At what uniaxial strain along x does the shortest interatomic distance of Pd (fcc) come to 2.742 Å, within 0.002 Å? Calculations with PBE in the unnamed plane-wave code answer this. The runs are restricted to -3.45, -3, -2.45, -0.25 and 0 %.

Initially, at −2.45 %, the value is 2.756 Å.

The value so far is too high. Since stretching a crystal usually moves its atoms apart, the next run uses −3.45 %, which gives 2.742 Å. The result matches the target of 2.742 Å within the tolerance, so the search ends after two runs.